Which biaxial strain in the (001) plane gives ZrHfTiGeO8 (I-4) a minimum direct gap of 3.29 eV, within 0.01 eV? Each run is a PBEsol calculation in CP2K. Before the calculations, each structure was relaxed using r2SCAN. Calculations can be done at 0, +0.8, +1.6 and +2.4 % only.

Starting at 0 %, the result is 3.45 eV. The first run used a setting at one end of the available range, and its value came out too high. Only settings on one side remain, so the next run uses +1.6 %. It gives 3.29 eV. That is near enough to 3.29 eV, so the search ends after two runs.